Which of these 17 crystals that contain sulfur has a maximum zone-centre phonon frequency without LO shift of 144.8 cm⁻¹, within 9.0 cm⁻¹? We calculate the maximum zone-centre phonon frequency without LO shift one candidate at a time with rev-vdW-DF2 in Quantum ESPRESSO 7.5. From previous calculations we know the mean nearest-neighbour distance for every candidate. Here they are:

```
candidate  structure  mean nearest-neighbour distance (Å)
SnS2       CdI2 type                                 2.60
WMoTe3S         P3m1                                 2.64
HfPtSe2S2         Cm                                 2.47
SnS             Cmcm                                 2.60
Ba2SeS        P4/mmm                                 3.25
WMoS4          P-6m2                                 2.41
Al2SeS         P-6m2                                 2.40
ZrS2       CdI2 type                                 2.57
In2SeS         P-3m1                                 2.61
WS2         P6_3/mmc                                 2.42
PbS           P6_3mc                                 2.89
Ga2SeS         P-6m2                                 2.41
WMoSe2S2       P-6m2                                 2.48
MoS2             R3m                                 2.41
AlSnPS          P3m1                                 2.45
Al2SeS           R3m                                 2.40
Ga2SeS         P-3m1                                 2.42
```

In earlier results for crystals that contain sulfur, those with a larger mean nearest-neighbour distance have tended to show a lower maximum zone-centre phonon frequency without LO shift, and we use that to choose the next candidate. Our first calculation, for MoS2, gives 456.7 cm⁻¹. The result is above the target, so the next pick has a larger mean nearest-neighbour distance. That is Ba2SeS, with 3.25 Å, and it gives 149.1 cm⁻¹. This crystal meets the target of 144.8 cm⁻¹, which completes the search.